The question here is at which biaxial strain in the (001) plane the band gap of Ta2O5 (Pmm2) reaches 2.101 eV, within 0.007 eV. We answer it with PBE calculations in VASP. Runs can be done at -3, -2, -1 and 0 %, but not at any setting in between or beyond.

At 0 %, the first result is 1.996 eV. The first run used the setting at one end of the range, and its value came out too low. That leaves only settings on one side, so the next run uses -2 %. It gives 2.098 eV. That is close enough to the target of 2.101 eV, so the search ends after two runs.